At which biaxial strain in the (010) plane does the strain normal to the plane of TaNbP2 (C2) reach 0.5 %, within 0.1 %? This is answered here by calculations with PET-OMat-S in UPET 0.3.1. For reference, the available settings are -1, -0.5, +0.5 and +1 %, and no others.

The search starts at +0.5 %, with a result of −0.4 %. The value so far is too low. Since a crystal that is stretched in a plane usually gets thinner across it, the next run moves to −0.5 %, which gives 0.5 %. This falls within the tolerance, so the search is complete.